Which of 12 crystals of three elements has a mean nearest-neighbour distance of 2.28 Å, within 0.03 Å? To find out, we run r2SCAN+D3(BJ) calculations in the unnamed code, one candidate per run.

Each candidate comes with a known mean atomic mass:

```json
[
  {"candidate": "NbAl4Mo (P2)", "mean atomic mass (u)": 49.46},
  {"candidate": "ZrSnS4 (P-3m1)", "mean atomic mass (u)": 56.36},
  {"candidate": "ZnH6C2 (P2_1/c)", "mean atomic mass (u)": 10.61},
  {"candidate": "InGeTe3 (P-31m)", "mean atomic mass (u)": 114.05},
  {"candidate": "AlGa2P3 (P3m1)", "mean atomic mass (u)": 43.23},
  {"candidate": "WSiGe (Cmmm)", "mean atomic mass (u)": 94.85},
  {"candidate": "Ba2SiO4 (I4/mmm)", "mean atomic mass (u)": 52.39},
  {"candidate": "ZrSeS (P1)", "mean atomic mass (u)": 67.42},
  {"candidate": "Hg3Te2Se (P3m1)", "mean atomic mass (u)": 155.99},
  {"candidate": "LaLuO3 (P-6m2)", "mean atomic mass (u)": 72.38},
  {"candidate": "CeTeO (half-Heusler)", "mean atomic mass (u)": 94.57},
  {"candidate": "B2AsP (Cm)", "mean atomic mass (u)": 31.88}
]
```

Because earlier results for crystals of three elements show a higher mean atomic mass mostly paired with a larger mean nearest-neighbour distance, the mean atomic mass guides which candidate to try.

The search opens with Ba2SiO4, with a mean nearest-neighbour distance of 2.07 Å. The result lies below the target. The next candidate therefore has a higher mean atomic mass, namely LaLuO3 at 72.38 u, and gives 2.29 Å. This is the crystal that meets 2.28 Å, and we stop.